I want the biaxial strain in the (001) plane that brings the strain normal to the plane of SiO2 (rutile) to 0.626 %, within 0.100 %, and I find it through PBE+D3(BJ) calculations in CP2K. The workflow only runs at a fixed set of settings, so I can choose among -2.4, -1.2, +1.2 and +2.4 % and no other values.

The first run, at +1.2 %, gives -0.580 %. So far the result has been too low. A crystal that is stretched in a plane usually gets thinner across it, which is why I chose -2.4 % for the next run. The result was 1.307 %. From the last two runs, a linear estimate gives roughly -1.1 %. I use -1.2 %, as close as the settings allow, and get 0.626 %. The search is complete after three runs, as the result falls within the tolerance.

The table below lists every run described above, in the order I made them.

| strain (%) | normal strain (%) |
|---|---|
| 1.2 | -0.580 |
| -2.4 | 1.307 |
| -1.2 | 0.626 |